### Search over pressure for a prescribed lattice parameter a of KGdIr2S6 (P4/mmm)

Using MACE with MACE-MPA-0, we determined which pressure brings the lattice parameter a of KGdIr2S6 (P4/mmm) to 4.608 Å, allowing a deviation of 0.004 Å. Runs are available at 0, 1, 2 and 4 GPa and at no other settings.

We began at 0 GPa, which yields 4.627 Å. The current value is too high. As pressure usually shortens the lattice parameters, the appropriate next setting is 2 GPa, and this yields 4.589 Å. From the last two runs, a linear estimate puts the target at approximately 1.0 GPa. At 1 GPa, the closest available setting, the value is 4.608 Å. This lies within the tolerance, and the search ends here.